Calculations with G0W0@PBEsol in VASP are used to find, among 11 crystals of three elements, one whose band gap equals 4.33 eV within 0.20 eV. One candidate is calculated at a time. Before the present calculations, each structure was relaxed with LDA.

The mean atomic mass, known for all candidates, is given in the table below.

\begin{tabular}{lr}
\hline
candidate & mean atomic mass (u) \\
\hline
ZrHf3O8 (P-4m2) & 62.9 \\
LiTaO3 (R3c) & 47.2 \\
MgHgS2 (R3m) & 72.3 \\
GaIn2P3 (Cm) & 65.4 \\
Al5InN6 (P-3m1) & 27.8 \\
Al2AsP (P3m1) & 40.0 \\
BaClF (half-Heusler) & 63.9 \\
HfTiO4 (I-4m2) & 48.4 \\
K2ICl (R-3m) & 60.1 \\
ScPtSb (half-Heusler) & 120.6 \\
ScNiSb (half-Heusler) & 75.1 \\
\hline
\end{tabular}

Earlier results for crystals of three elements show that those with a higher mean atomic mass mostly have a smaller band gap. This guides the choice of the next candidate.

For ScNiSb, the first crystal calculated, the band gap is 0.63 eV.

Too low, so the search moves to a lower mean atomic mass. Al2AsP, with 40.0 u, gives 1.94 eV.

This result is too low. A crystal with a lower mean atomic mass is therefore next. This is Al5InN6, with a mean atomic mass of 27.8 u. It gives 4.45 eV.

The result is close enough to 4.33 eV, so this is the crystal that was looked for. The search took three runs.